This workflow searches 11 crystals that contain mercury for one whose minimum direct gap equals 2.1 eV to within 0.1 eV, calculating candidates one after another with LAK in VASP 6.6.1. A prior relaxation with r2SCAN provided the crystal structures on which these calculations are based. The mean atomic mass of every candidate is already known and is listed in the table below.

| candidate | structure | mean atomic mass (u) |
|---|---|---|
| Zn2Cd3HgSe6 | Cm | 95.2 |
| Ba2HgH6 | I4/mmm | 53.5 |
| ZnHgTeSe | P3m1 | 118.1 |
| Sr2HgH6 | I4/mmm | 42.4 |
| Al2HgTe4 | I-4 | 109.3 |
| AlAgHg2Te4 | I-42m | 130.8 |
| Zn2CdHg3S6 | P3m1 | 86.4 |
| Zn2Cd3HgTe6 | Cm | 119.5 |
| Zn2Cd3HgS6 | Cm | 71.7 |
| Cd7HgSe8 | P3m1 | 101.2 |
| AgHgAsS3 | Cc | 79.9 |

Earlier results for crystals that contain mercury indicate that a higher mean atomic mass mostly goes with a smaller minimum direct gap, and the workflow uses this to choose among the candidates.

For AgHgAsS3, the first crystal calculated, the minimum direct gap is 1.8 eV. The result falls short of the target, so the search moves to Zn2Cd3HgS6, whose mean atomic mass of 71.7 u is lower. It gives 1.7 eV. For Zn2Cd3HgS6 the value moved away from the target, which the rule of thumb did not predict. The mean atomic mass therefore does not decide the outcome alone, and the search continues. Since the result lies below the target, a crystal with a lower mean atomic mass is taken next: Ba2HgH6, at 53.5 u, which gives 2.1 eV. This crystal is therefore the one the search was looking for, and the search ends after three runs.